The task is to find the shear strain between [001] and [100] at which Bi2SeO5 (Aem2) has an effective hole mass of 1.973 mₑ. A deviation of 0.010 mₑ is allowed. Each run is a calculation with HSE06+D3(BJ), done in the unnamed code. Before these calculations, the structures had been relaxed with r2SCAN+D3(BJ). The runs can be done at 0, +1.8, +3.6 and +5.4 %. No other settings are possible.

We start at 0 %. The result is 1.845 mₑ. Since the first run sits at the end of the range and gives a value that is too low, only one direction is open. We try +1.8 %. This gives 1.880 mₑ.

By a linear estimate, the target is reached at about +6.6 %. We take +5.4 %, the nearest setting. The run gives 2.127 mₑ. Fit a straight line to the last two points. The target falls at about +3.2 %. So the next run is at +3.6 %. It gives 1.976 mₑ. This is within the tolerance, so the search ends.

All runs so far are collected in the following table, in order.

```
strain (%)  hole mass (mₑ)
0                    1.845
1.8                  1.880
5.4                  2.127
3.6                  1.976
```